## Locating a target mean nearest-neighbour distance for AlCu3 (Fm-3m) by scanning the pressure

We determine the pressure at which the mean nearest-neighbour distance of AlCu3 (Fm-3m) reaches 2.486 Å within 0.005 Å, using PBE calculations in GPAW. We considered exclusively the values 0, 5, 10, 15 and 20 GPa.

A first calculation at 0 GPa returns 2.542 Å. Physical reasoning sets the next step: pressure usually brings the atoms closer together. As the value is too high, the search continues at 10 GPa and obtains 2.487 Å. The result agrees with the target of 2.486 Å within the tolerance, and the search is complete.